Setting the maximum zone-centre phonon frequency without LO shift of K3Sb (P6_3/mmc) by pressure

At which pressure does the maximum zone-centre phonon frequency without LO shift of K3Sb (P6_3/mmc) come to 154.82 cm⁻¹, within 2.00 cm⁻¹? Calculations with vdW-DF-cx in SIESTA 5.4.2 answer this. The set of permitted settings is 0, 1.5, 3 and 4.5 GPa. Runs outside this set are not possible.

Run 1 at 4.5 GPa: 181.95 cm⁻¹. The extreme setting used first gave a value above the target, so the search continues on one side only, with 1.5 GPa. The result is 155.45 cm⁻¹. The target of 154.82 cm⁻¹ is met within tolerance, and the search stops here.